At what biaxial strain in the (001) plane does Ga4SbAs2P (Pm) reach a density of 5.06 g/cm³, within 0.01 g/cm³? I addressed this with a series of GFN1-xTB calculations in tblite. Calculations can be carried out only at the following settings: -3.6, -2.4, -1.2 and 0 %.

I began at 0 % and obtained 4.88 g/cm³. The value obtained so far was too low. Since stretching a crystal usually lowers its density, I chose -2.4 % as the next setting, which gave 5.03 g/cm³.

I continued in the same direction to -3.6 %, as the last step had not gone far enough. This yielded 5.10 g/cm³. Neither -3.6 % nor -2.4 % brought the result within the tolerance, although these adjacent settings bracket the target of 5.06 g/cm³. The best of the two is -2.4 %, at 5.03 g/cm³. By linear interpolation, the target would be met at approximately -2.9 %.